At what biaxial strain in the (001) plane does the maximum atomic spin moment of Nb2CrWN4 (Amm2) reach 1.30 μB, within 0.02 μB? To be settled by PBEsol calculations in VASP 6.6.1. Only -2, -1, 0, +1 and +2 % can be run, and nothing else is available.

First run at 0 %: 1.41 μB. Since the value is too high and one run cannot show the trend, a run at −2 % follows. It gives 1.18 μB. Drawing a straight line through the last two points puts the target near −1.0 %. The closest setting on offer is −1 %. Result: 1.30 μB. This is close enough to 1.30 μB, so the search ends here, after three runs.